Which of 12 crystals of space group Pm that contain boron has a net spin moment per atom of 0.52 μB, within 0.03 μB? The net spin moment per atom is calculated with PBEsol in GPAW 26.7.0, one candidate at a time. From previous calculations, the densities of states near the Fermi level of the candidates are:

| candidate | DOS within 0.2 eV of the Fermi level (states/eV per atom) |
|---|---|
| Fe2NiPdB4 | 0.341 |
| MnFe2NiB4 | 0.461 |
| Fe2CoPdB4 | 0.491 |
| MnFe2PtB4 | 0.563 |
| MnFe2CoB4 | 0.574 |
| MnFe3B4 | 0.611 |
| Fe2CuPtB4 | 0.473 |
| Fe2NiPtB4 | 0.360 |
| Fe2Co2BC | 0.846 |
| Fe2CoPtB4 | 0.517 |
| Fe3CoB4 | 0.706 |
| Fe2PtRhB4 | 0.565 |

In previous results for crystals of space group Pm that contain boron, the net spin moment per atom is mostly larger when the density of states near the Fermi level is higher. That trend guides which candidate to try. For MnFe3B4, the first candidate, the result is 0.67 μB. The result is too high. We move to a crystal with a lower density of states near the Fermi level, Fe2CoPtB4 (0.517 states/eV per atom), which gives 0.12 μB. The linear estimate from the last two results is a density of states near the Fermi level of about 0.585 states/eV per atom. The closest remaining candidate is MnFe2CoB4 (0.574 states/eV per atom). It gives 0.52 μB. So this crystal meets the target 0.52 μB, and no further candidates need to be checked.